This search looks for a crystal with a change in volume per atom of 0.585 %, within 0.100 %, among 12 indium-doped crystals. Each candidate in turn gets a PET-OMat-S+D3(BJ) calculation in UPET 0.3.1. The following table lists the distance to the site's neighbours for each candidate, taken from earlier calculations.

| candidate | crystal structure | defect | mean distance to neighbours (Å) |
|---|---|---|---|
| Mo4SeS7 | P3m1 | In-doped, cell of 48 atoms | 2.6206 |
| HfSnS4 | P-3m1 | In-doped, cell of 24 atoms | 2.6118 |
| ZrTiPb2O6 | P4mm | In-doped, cell of 30 atoms | 2.3332 |
| Si7SnC8 | Cm | In-doped, cell of 32 atoms | 2.1393 |
| Al2Ga2GeO8 | C2/m | In-doped, cell of 26 atoms | 2.1465 |
| CdTe | wurtzite | In-doped, cell of 36 atoms | 2.8349 |
| Si5GeN8 | I-4 | In-doped, cell of 28 atoms | 2.0931 |
| Ga2SeS | P-6m2 | In-doped, cell of 32 atoms | 2.5961 |
| ZrHfGe2O8 | I-4 | In-doped, cell of 24 atoms | 2.0469 |
| CaGe2O5 | Pbam | In-doped, cell of 32 atoms | 2.1238 |
| WMoTeS3 | P3m1 | In-doped, cell of 24 atoms | 2.5593 |
| Mg2Ge | antifluorite | In-doped, cell of 24 atoms | 2.7982 |

Among indium-doped crystals, a larger distance to the site's neighbours mostly goes with a smaller change in volume per atom, according to earlier results. The search uses this to choose among the candidates. We start with In-doped ZrHfGe2O8, which gives 3.983 %. This is too high, so the next candidate has a larger distance to the site's neighbours: In-doped HfSnS4, at 2.6118 Å. It gives 0.650 %. The search therefore ends with this crystal as the one sought.